**Pressure and the volume per atom of TiSi2O6 (C222)**

We search for the pressure that brings the volume per atom of TiSi2O6 (C222) to 15.45 Å³ within 0.06 Å³, using PBEsol in GPAW 26.7.0. The setup permits calculations at 0, 2, 4 and 6 GPa and at no other settings.

At 0 GPa, the first run yields 15.88 Å³. The current result is too high, and pressure lowers the volume per atom. The search therefore tries 4 GPa next and obtains 15.32 Å³. Since the results at 0 GPa and 4 GPa bracket the target, we try 2 GPa, which lies in between, and get 15.60 Å³. No setting meets the tolerance. The target of 15.45 Å³ lies between the results for the neighbouring settings 2 GPa and 4 GPa, but neither result comes close enough. The nearer one is 4 GPa, with 15.32 Å³, and a straight line between the two results reaches the target at about 3.1 GPa.